Finding the thickness of a film with (001) faces at which Co2Pd (Immm) reaches a target net spin moment per atom

Task: find the thickness of a film with (001) faces that gave Co2Pd (Immm) a net spin moment per atom of 1.33 μB, to within 0.01 μB. The calculations were done with PBEsol in Quantum ESPRESSO 7.5. Runs could be carried out only at 4, 7.9, 11.9 and 15.8 Å, so the search was restricted to these settings.

A first run was made at 4 Å. It gave 1.45 μB. With the first run at the end of the available range and its result too high, every remaining candidate lay on one side. We took 7.9 Å next and obtained 1.38 μB. The direction was right, though the step was too small. A run at 11.9 Å, further along, gave 1.36 μB. Since the last step had not gone far enough, we continued to 15.8 Å, which gave 1.33 μB. With the result inside the tolerance around the target of 1.33 μB, the search finished after four runs.